# SrIr2 (cubic Laves): density of states near the Fermi level as controlled by biaxial strain in the (001) plane

The aim is to find the biaxial strain in the (001) plane at which SrIr2 (cubic Laves) has a density of states near the Fermi level of 0.986 states/eV per atom (tolerance 0.005 states/eV per atom). Calculations were run with rVV10 in VASP. Geometry relaxation was done separately with PBEsol, and the resulting structures were used as they stood. The available settings are limited to -3, -1.5, 0, +1.5 and +3 %.

A first calculation at 0 % returns 1.002 states/eV per atom. The value is above the target. With only one point the direction is unclear, so +1.5 % is tried next, giving 1.024 states/eV per atom. On a straight-line estimate the target falls at about -1.1 %, so the next run is at the nearest setting, -1.5 %. It gives 0.987 states/eV per atom. The result falls within the tolerance, which completes the search.